Finding a crystal with a chosen band gap among crystals that contain magnesium

Which of these 14 crystals that contain magnesium has a band gap of 0.7 eV, within 0.1 eV? We calculate the band gap with LDA in GPAW, one candidate at a time.

The table below lists the mean nearest-neighbour distance of each candidate, taken from earlier calculations.

| candidate | structure | mean nearest-neighbour distance (Å) |
|---|---|---|
| MgCd2S3 | P3m1 | 2.45 |
| NaMgSb | P4/nmm | 2.93 |
| Mg2NbAlO6 | Fm-3m | 2.00 |
| MgCdTe2 | R3m | 2.76 |
| Mg4ZnHgO6 | P-3m1 | 2.11 |
| Mg2GaAgS4 | I-42m | 2.34 |
| Mg3ZnS4 | P4/mmm | 2.51 |
| Mg3Cd4HgSe8 | Pm | 2.57 |
| MgCdSi2P4 | I-4 | 2.31 |
| Mg3ZnO4 | Pm-3m | 2.09 |
| MgO | Pm-3n | 1.95 |
| MgBeHgS3 | P3m1 | 2.26 |
| MgSe2 | CdI2 type | 2.64 |
| Mg2PBr | P-6m2 | 2.62 |

We can use what is known about crystals that contain magnesium. In earlier results, those with a larger mean nearest-neighbour distance mostly had a smaller band gap, and we choose the next candidate accordingly.

The search starts at Mg3ZnS4, and the band gap we obtain is 0.9 eV. The result is above the target, so the next candidate should have a larger mean nearest-neighbour distance. We take Mg3Cd4HgSe8, whose mean nearest-neighbour distance is 2.57 Å, and get 0.7 eV. This result agrees with 0.7 eV within the tolerance, and the search ends with this crystal after two runs.